Which pressure yields the wanted change in volume per atom in HfSi (NiAs type)

The goal is the pressure at which HfSi (NiAs type) has a change in volume per atom of -1.37 %, to within 0.20 %. Each run uses PBE in Quantum ESPRESSO. The choice of setting is limited to 1.5, 3, 4.5 and 6 GPa.

Start at 6 GPa. This gives -4.89 %. The result is too low, and the first run sat at the edge of the range. So only one direction is left. Running 4.5 GPa gives -3.77 %.

By a linear estimate, the target lies at about 1.3 GPa. The closest available setting is 1.5 GPa, and it gives -1.33 %. That is within the tolerance, so no further run is needed. Total: three runs.

The runs, in the order they were carried out, are collected here.

| pressure (GPa) | change in volume (%) |
|---|---|
| 6 | -4.89 |
| 4.5 | -3.77 |
| 1.5 | -1.33 |